## Finding the right maximum zone-centre phonon frequency without LO shift among crystals that contain zinc

Using UPET 0.3.1 with PET-MAD-S 1.6, we calculate the maximum zone-centre phonon frequency without LO shift of 14 crystals that contain zinc one at a time until one comes within 7.0 cm⁻¹ of 180.6 cm⁻¹.

The table below summarizes what earlier calculations give for the bulk modulus of each candidate.

```
candidate      structure  bulk modulus (GPa)
ZnCdTe2            P-4m2                42.3
Zn4CdSeS4            R3m                67.6
ZnCdHgSe3           P3m1                50.9
ZnGaAuSe3             Cm                52.9
MgZn3HgTe5           R3m                42.2
ZnAlInS4             R3m                80.5
Zn5Te4Se              Cm                48.9
ZnAu2GeTe2Se2         P1                20.9
Zn3Cd5Te8             Cm                40.8
CsZnBi            P4/nmm                15.3
Zn2Cd2HgSe5         P3m1                51.5
ZnCu2PbSe2S2        Fmm2                62.8
Mg3ZnSe4            R-3m                68.6
ZnSiBi2              R3m                42.3
```

Looking at earlier results for crystals that contain zinc, a higher bulk modulus usually comes with a higher maximum zone-centre phonon frequency without LO shift. The search makes use of this. First up is ZnGaAuSe3, which gives 257.4 cm⁻¹. The last result is too high, which points to a crystal with a lower bulk modulus. For Zn3Cd5Te8, with 40.8 GPa, we get 183.1 cm⁻¹. It therefore matches the target of 180.6 cm⁻¹, and the search is complete.